We determine, with r2SCAN calculations in GPAW 26.7.0, the thickness of a film with (100) faces that brings the density of states near the Fermi level of Nb2C (Pnma) to 0.58 states/eV per atom within 0.03 states/eV per atom. Calculations are available only at 5.4, 10.9, 16.3 and 21.7 Å.

A first calculation at 5.4 Å gives 0.93 states/eV per atom. With the extreme setting already giving too high a value, only settings in one direction are left to test. Next is 16.3 Å, with a result of 0.47 states/eV per atom. With the target bracketed by the runs at 5.4 Å and 16.3 Å, the next setting is 10.9 Å, which gives 0.60 states/eV per atom. This run is within the tolerance, and the search concludes after three runs.